Search for a target Young's modulus among crystals that contain germanium

We search 13 crystals that contain germanium for a Young's modulus of 95.25 GPa, allowing a tolerance of 2.00 GPa. Each candidate is treated individually with tblite at the GFN1-xTB level. For each candidate, the volume per atom has been determined in earlier calculations. These values are collected below.

| candidate | structure | volume per atom (Å³) |
|---|---|---|
| Ge4C | C2/m | 19.288 |
| GeC3 | P-4m2 | 8.622 |
| Si5Ge6Sn | C2 | 23.741 |
| Ge5Sn4Pb | R3m | 29.279 |
| Si5GeSn2 | Amm2 | 24.502 |
| Si10GeSn4C | Pm | 21.836 |
| Si3Ge2Sn5 | R3m | 27.862 |
| SiGe2Sn3 | P3m1 | 28.017 |
| Si2GeSn3 | I-4m2 | 27.733 |
| SiGe | P-3m1 | 23.086 |
| Si5Ge4Sn3 | P3m1 | 25.324 |
| Si3Ge3Sn2 | Pm | 25.080 |
| SiGe7Sn2 | Imm2 | 25.399 |

For crystals that contain germanium, prior data suggest that the volume per atom and the Young's modulus move in opposite directions: a larger volume per atom mostly coincides with a lower Young's modulus. This relation is used to guide the search.

The search starts with SiGe2Sn3, which gives 59.79 GPa. The value lies below the target. The next candidate, SiGe7Sn2, has a smaller volume per atom of 25.399 Å³ and gives 82.07 GPa. A linear estimate from the two most recent results suggests a volume per atom of approximately 23.850 Å³. The nearest remaining candidate is Si5Ge6Sn, with 23.741 Å³, which yields 93.65 GPa. This identifies the crystal sought, and no further candidates need to be examined.